The target is an elastic constant C44 of 98.3 GPa, within 3.0 GPa. The candidates are 10 crystals of space group I4/mmm that contain aluminium. One candidate at a time is calculated with PET-MAD-S 1.6 in UPET. The table below lists one value per candidate. That value is the volume per atom, taken from earlier calculations.

| candidate | volume per atom (Å³) |
|---|---|
| YSc2AlN4 | 11.60 |
| V2Al | 14.07 |
| TiAl3 | 15.64 |
| Al4CuMo | 17.48 |
| Al | 15.93 |
| Sc2AlN3 | 10.40 |
| Al3Mo2 | 15.38 |
| TaAl3 | 15.62 |
| Ti2AlCu | 14.85 |
| Al4CuW | 17.59 |

For crystals of space group I4/mmm that contain aluminium, the volume per atom and the elastic constant C44 tend to move in opposite directions. A larger volume per atom usually means a lower elastic constant C44. The search uses this pattern.

The calculation for Sc2AlN3 comes first. Its elastic constant C44 is 197.7 GPa. The target is lower. Hence TaAl3 is tried, whose volume per atom is larger at 15.62 Å³. Its value is 106.7 GPa. If the last two results are joined by a straight line, the target corresponds to a volume per atom of roughly 16.10 Å³. Among those not yet calculated, Al (15.93 Å³) is nearest, and the result is 36.9 GPa. This is below the target. The next candidate should have a smaller volume per atom. The choice is TiAl3 (15.64 Å³), which gives 100.2 GPa. With this result the search is complete after four runs. This crystal is the answer.